The question here is which of 16 crystals of three elements has a bulk modulus of 196.62 GPa, to within 9.00 GPa. We calculate the bulk modulus for one candidate at a time with PET-OMAD-S in UPET 0.3.1.

Earlier calculations provide the mean nearest-neighbour distance for every candidate, shown here.

| candidate | mean nearest-neighbour distance (Å) |
|---|---|
| ZnSn2S3 (P-3m1) | 2.7039 |
| Al2SbAs (P3m1) | 2.5198 |
| AlB12C2 (R-3m) | 1.6741 |
| InB3P4 (I-42m) | 2.0487 |
| V4Si3Ge (Pmmm) | 2.4674 |
| ZrNb3C4 (Pm-3m) | 2.2502 |
| Cd2HgS3 (P3m1) | 2.5271 |
| LiAlGe (half-Heusler) | 2.5790 |
| PdPtSi2 (Pmn2_1) | 2.4230 |
| AlInS3 (Cc) | 2.2735 |
| MoGeO4 (I-4m2) | 1.9517 |
| TiNb7N8 (Pmmm) | 2.1644 |
| Sr3CaPb12 (Im-3m) | 3.4496 |
| Li2MgPb (Heusler) | 2.9166 |
| Al4AsP3 (I-42m) | 2.3789 |
| Zn7CdTe8 (R3m) | 2.6382 |

Earlier results for crystals of three elements show that those with a larger mean nearest-neighbour distance mostly have a lower bulk modulus, which guides the choice.

Starting with Al2SbAs, the result is 56.98 GPa. This is below the target, so we move to a crystal with a smaller mean nearest-neighbour distance, namely MoGeO4 (1.9517 Å), which gives 157.63 GPa. The linear estimate from the last two results is a mean nearest-neighbour distance of about 1.7316 Å. The closest remaining candidate is AlB12C2, at 1.6741 Å, which gives 192.92 GPa. That makes this the crystal we were after, and the search is complete.